## Finding the strain along [0001] under uniaxial stress that gives AlIn2N3 (P-3m1) a chosen shear modulus

At which strain along [0001] under uniaxial stress does the shear modulus of AlIn2N3 (P-3m1) come to 112 GPa, within 1 GPa? Calculations with PBEsol in Quantum ESPRESSO 7.5 give the answer. Calculations are available only at the following settings: -2.4, -1.2, 0, +1.2 and +2.4 %.

We start at 0 %, which gives 118 GPa. Too high. Since one point says nothing about the direction, we make a second run at +1.2 %, which gives 115 GPa. A straight line through the last two runs reaches the target at about +2.4 %. The nearest setting available is +2.4 %, which gives 112 GPa. This is within the tolerance, so the search stops here.